Among 9 crystals of space group I4mm that contain oxygen, one with a minimum direct gap of 4.0 eV within 0.1 eV is sought. r2SCAN calculations in GPAW treat one candidate at a time. Structures used here come from an earlier relaxation with PBE. Known values of mean atomic mass for all candidates:

| candidate | mean atomic mass (u) |
|---|---|
| BaLaGaO4 | 59 |
| BaTi2PbO6 | 54 |
| MgTi2PbO6 | 42 |
| SrYGaO4 | 44 |
| YMgGaO4 | 35 |
| ZrWO5 | 51 |
| Ti2GePbO6 | 47 |
| YGaPbO4 | 61 |
| WSnO5 | 55 |

Earlier results for crystals of space group I4mm that contain oxygen show that those with a higher mean atomic mass mostly have a smaller minimum direct gap. This trend guides the choice of candidates, and it applies only to crystals of space group I4mm that contain oxygen.

First candidate: Ti2GePbO6, giving 2.9 eV. The next candidate, MgTi2PbO6, has a lower mean atomic mass of 42 u and gives 3.1 eV. The result falls short of the target. Next is YMgGaO4, whose mean atomic mass is lower at 35 u, and it gives 4.0 eV. This crystal is the one that was looked for. No further candidates are checked.